The question was at which biaxial strain in the (010) plane the density of GaAgSeS (Pm) reached 6.336 g/cm³, within 0.008 g/cm³. It was answered with PBE+D3(BJ) calculations in VASP. Runs were available for -2.25, -1.5, -0.75 and 0 %, and only for these.

The run at 0 % came first and yielded 6.288 g/cm³. It is known that stretching a crystal usually lowers its density. With the value too low, -1.5 % was chosen next and gave 6.393 g/cm³.

The straight line through the last two points crossed the target at about -0.69 %. At -0.75 %, the nearest setting, the result was 6.340 g/cm³. Since this met the target within the tolerance, the search was complete after three runs.